# Screening of crystals that contain germanium for a set formation energy

The aim is to find, among 12 crystals that contain germanium, one with a formation energy of -0.70 eV/atom, within 0.06 eV/atom. Candidates are calculated one at a time with PBEsol in VASP.

Earlier calculations give the volume per atom for each candidate, as listed below.

```
candidate,structure,volume per atom (Å³)
Zn4GeBr4,P-43m,26.407
SiGeSn2,C222,21.832
SiGeSn,Imma,25.412
Mg2Cd2SiGeO8,Imm2,11.043
Pd2Pt2GeSn,Pmmm,17.604
Li2CdGe2Sn,R3m,20.776
PtIrSiGe,P4mm,14.645
Pd8Si5Ge3,Cm,15.028
Pd6Si2Ge,P-62m,14.205
Si3GeSnPb3,Cm,29.121
Cs2GeSnBr4Cl2,Pmmm,34.152
HfSi2Ge2C,Imm2,18.286
```

For crystals that contain germanium, earlier results indicate that the formation energy is mostly higher where the volume per atom is larger, which informs the choice of candidate.

Starting with Pd8Si5Ge3, the formation energy comes out as -0.57 eV/atom. Too high. Next comes Pd6Si2Ge, whose volume per atom is smaller at 14.205 Å³, and it gives -0.68 eV/atom. The search is complete, since this crystal's result is within the tolerance.